We want the pressure that brings the minimum direct gap of Y2ScInN4 (R3m) to 1.378 eV, give or take 0.005 eV. Calculations with PBE, run in CP2K, are used to find it. Before these calculations, all structures were relaxed with PBEsol. Worth bearing in mind that runs are limited to 0, 4, 8 and 16 GPa.

We begin at 0 GPa, which gives 1.484 eV.

Value too high on the first run, at the limit of the range. With only one side left to try, 4 GPa is the obvious next step. It returns 1.457 eV.

On a straight line through the last two results, the target would lie at about 15.7 GPa. The nearest setting to hand is 16 GPa. It gives 1.380 eV.

That is within the tolerance of the target, so the search stops here after three runs.

Table of runs below, listed in the order they were carried out.

| pressure (GPa) | minimum direct gap (eV) |
|---|---|
| 0 | 1.484 |
| 4 | 1.457 |
| 16 | 1.380 |